To find which of 12 crystals of space group P-4m2 has a density of 3.7 g/cm³ within 0.2 g/cm³, we run PET-OMAD-S calculations in UPET 0.3.1, one candidate at a time. Below we list the mean atomic mass, which is already available for all candidates.

```
candidate    mean atomic mass (u)
Pt2NCl                        110
InAsN2                         54
AlBN2                          16
AlBP2                          25
In3CuSb2Se2                   101
GeSiC2                         31
LuNbO4                         55
KTiCuN2                        36
Na2InAuP2                      70
AlBAs2                         47
GeSn2C                         81
Ca2SnPb3Sb2                   133
```

Earlier results for crystals of space group P-4m2 show that those with a higher mean atomic mass mostly have a higher density, which helps guide the choice here.

Starting with LuNbO4, the calculation gives 8.3 g/cm³.

With the result above the target, we try AlBN2, whose mean atomic mass of 16 u is lower. Its result is 3.4 g/cm³.

The last two results, joined by a straight line, suggest a mean atomic mass of about 18 u. The closest remaining match is AlBP2, with 25 u, giving 2.6 g/cm³.

Against the rule of thumb, the result for AlBP2 moved away from the target, so the mean atomic mass is clearly not all that counts. The search continues. With the result below the target, we try KTiCuN2, whose mean atomic mass of 36 u is higher. Its result is 3.8 g/cm³.

So this crystal is the one sought, found in four runs.